How to find the biaxial strain in the (001) plane that gives Pb4Te2SeS (Pmm2) a wanted minimum direct gap

Using optB86b-vdW in VASP 6.6.1, we calculate the minimum direct gap of Pb4Te2SeS (Pmm2) at several settings of the biaxial strain in the (001) plane, looking for the one that gives 0.378 eV within 0.020 eV. The structures used here were relaxed beforehand with PBE, another method. Runs are available at -1.6, -0.8, 0, +0.8 and +1.6 % and at no other settings.

The first run, at +1.6 %, gives 0.520 eV. The value from the first run, made at the end of the range, is too high. The remaining settings all lie on one side, so 0 % comes next. It yields 0.470 eV. The last step went the right way but not far enough, so we go further, to -0.8 %. This gives 0.418 eV. A straight line through the last two runs reaches the target at about -1.42 %. The nearest available setting is -1.6 %, which gives 0.341 eV. No setting reaches the target within the tolerance. The target of 0.378 eV lies between the results for the neighbouring settings -1.6 % and -0.8 %, but neither result is close enough. The closest is -1.6 %, with 0.341 eV. A straight line between the two results reaches the target at about -1.22 %.